Adjusting share of Br replaced by Cl to reach a chosen volume per atom in CsPbBr3 (cubic perovskite)

This search looks for the share of Br replaced by Cl at which CsPbBr3 (cubic perovskite) reaches a volume per atom of 39.1 Å³, within 0.4 Å³. I ran the calculations with r2SCAN in VASP. I can only run calculations at the following settings: 0, 33.3, 66.7 and 100 %.

The first run, at 100 %, gave 36.5 Å³. Because the first result was too low at the extreme setting, only one side of the range is left to search. I took 66.7 % next and obtained 38.3 Å³. The direction was right, the step too small. At 0 % I obtained 42.0 Å³. With the target between 0 % and 66.7 %, the next run was at 33.3 %. The result was 40.1 Å³. I found no setting that gives 39.1 Å³ within the tolerance. The settings 33.3 % and 66.7 % are adjacent, and their results lie on either side of the target without reaching it. Of the two, 66.7 % comes closest with 38.3 Å³. Interpolating linearly, the target would be reached at about 52 %.